Which of 14 crystals that contain nitrogen has a bulk modulus of 167.5 GPa, within 7.0 GPa? The bulk modulus is calculated with PBEsol in VASP, one candidate at a time.

The volume per atom of each candidate is known from earlier calculations:

| candidate | volume per atom (Å³) |
|---|---|
| Hf2SeN2 (P-3m1) | 14.6 |
| Zr4PN3 (Pm-3m) | 13.4 |
| YSc2AlN4 (P2/m) | 11.4 |
| B4P3N (P-43m) | 10.0 |
| BaSrIN (R3m) | 28.5 |
| ZnGeN2 (R3m) | 11.5 |
| Sc3HfN4 (Pm-3m) | 11.2 |
| Sc4AlN5 (Immm) | 10.7 |
| Si2N2O (Cmc2_1) | 12.0 |
| Ti2InN3 (P-3m1) | 10.4 |
| In3AsPN (Imm2) | 22.5 |
| AlIn3N4 (Pmm2) | 14.1 |
| Cd4N (Pm-3m) | 19.4 |
| Hf2NbC2N (I4mm) | 11.5 |

The choice is guided by a trend seen earlier for crystals that contain nitrogen. Those with a larger volume per atom mostly show a lower bulk modulus. For B4P3N, the first candidate, the result is 195.8 GPa. Above the target. Next is Si2N2O, with a volume per atom of 12.0 Å³, which is larger. The calculation gives 125.6 GPa. Through the last two results a straight line suggests a volume per atom near 10.8 Å³. Sc4AlN5, at 10.7 Å³, is the nearest of the remaining candidates and gives 218.1 GPa. The linear estimate from the last two results is a volume per atom of about 11.4 Å³. The closest remaining candidate is YSc2AlN4 (11.4 Å³). It gives 200.8 GPa. That is above the target, so the next candidate has a larger volume per atom: ZnGeN2, at 11.5 Å³. It gives 162.9 GPa. The result is within the tolerance. This is the crystal we were searching for.